At what pressure does CdPdSi (Fmmm) reach a lattice parameter c of 9.327 Å, to within 0.005 Å? Calculations with PET-MAD-S 1.6 in UPET answer this. The runs are restricted to 0, 1.5, 3 and 4.5 GPa. No other settings can be used.

We start at 1.5 GPa, which gives 9.359 Å. The value so far is too high. Since pressure usually shortens the lattice parameters, the next run moves to 3 GPa, which gives 9.324 Å. That is within the tolerance, and the search is complete. Between the runs, the value would be exactly 9.327 Å at about 2.87 GPa, by interpolation.